## Finding the biaxial strain in the (001) plane at which Ba2TiSnO6 (P4mm) reaches a given volume per atom

At which biaxial strain in the (001) plane does the volume per atom of Ba2TiSnO6 (P4mm) come to 13.92 Å³, within 0.02 Å³? This is found out here by a series of calculations with PBE, carried out in GPAW. For this question, the settings at which runs can be carried out are -1, -0.5, 0, +0.5 and +1 %, and no others.

At 0 %, the first run gives 13.99 Å³. So far the result is too high. It is known that stretching a crystal usually gives it more volume. Accordingly, −0.5 % is tried next, and 13.91 Å³ is obtained. The target is therefore met within the tolerance, and the search ends here after two runs.